The mean nearest-neighbour distance of Ru3PbO8 (Cmmm) is to be brought to 1.985 Å, within 0.001 Å, by choosing the biaxial strain in the (001) plane. Each run is a SevenNet-0 calculation in SevenNet. Only -1.5, -1, -0.5 and 0 % may be used as settings for the runs.

Starting at 0 %, the calculation gives 1.992 Å. So far the result is too high, and stretching a crystal usually moves its atoms apart. This points to -1 %, where we obtain 1.985 Å. This is within the tolerance of the target, so the search ends here.